Which of 11 films that contain hydrogen has an ionisation energy of 6.265 eV within 0.200 eV? To answer this, the ionisation energy was calculated candidate by candidate using HSE06 in VASP 6.6.1. The calculations used crystal structures that had been relaxed with PBE.

Earlier calculations give the following values of the band gap for the candidates.

| candidate | crystal structure | film | band gap (eV) |
|---|---|---|---|
| SrH2(111) | – | 10 Å, H at the surface | 2.590 |
| Li2HIO(001) | Pnma | 13.2 Å | 4.768 |
| RbBH4(001) | F-43m | 13.9 Å | 6.735 |
| Sr3H4Br2(111) | – | 10 Å, Br at the surface | 3.000 |
| AgHF2(10-10) | R-3m | 8.9 Å | 2.725 |
| Sr3H4Cl2(111) | – | 10 Å, Cl at the surface | 3.075 |
| BaHCl(100) | P4/nmm | 11.1 Å | 4.448 |
| Sr4HN2F(11-20) | – | 8 Å, H at the surface | 1.437 |
| Ca2HN(11-20) | P-3m1 | 3.5 Å | 0.769 |
| AlHO2(110) | Pnma | 6.9 Å | 4.789 |
| CsH(110) | CsCl type | 10.9 Å | 2.664 |

The choice of candidates relied on earlier results for films that contain hydrogen, in which the ionisation energy is mostly higher where the band gap is larger.

The calculation for Sr4HN2F(11-20), taken first, yields 2.801 eV.

The value lies below the target. BaHCl(100), whose band gap is larger at 4.448 eV, was calculated next and gives 5.503 eV.

A straight line through the last two points reaches the target at a band gap of about 5.297 eV. Among the candidates not yet calculated, AlHO2(110) (4.789 eV) is closest and yields 7.157 eV.

The result is too high. The next candidate, Li2HIO(001), has a smaller band gap (4.768 eV) and gives 6.522 eV.

The search ended without a match. From the results obtained and the selection rule, the target crystal is expected to have a band gap between 4.448 eV and 4.768 eV, but none of the untried candidates falls in this interval. The closest value was obtained for Li2HIO(001), at 6.522 eV.